**Locating a target density for HfNbCN (P4/mmm) by scanning the biaxial strain in the (001) plane**

For HfNbCN (P4/mmm), the biaxial strain in the (001) plane giving a density of 10.72 g/cm³ within 0.01 g/cm³ is sought through PBEsol calculations in GPAW 26.7.0. Within this study, simulations are restricted to 0, +0.5, +1 and +1.5 %.

We start at 0 % and obtain 10.98 g/cm³. Physical reasoning sets the next step: stretching a crystal usually lowers its density. As the value is too high, the search continues at +0.5 % and obtains 10.89 g/cm³.

Next comes +1.5 %, the setting closest to the linear estimate of about +1.44 %. It gives 10.72 g/cm³. This value is within the tolerance, and the search stops here after three runs.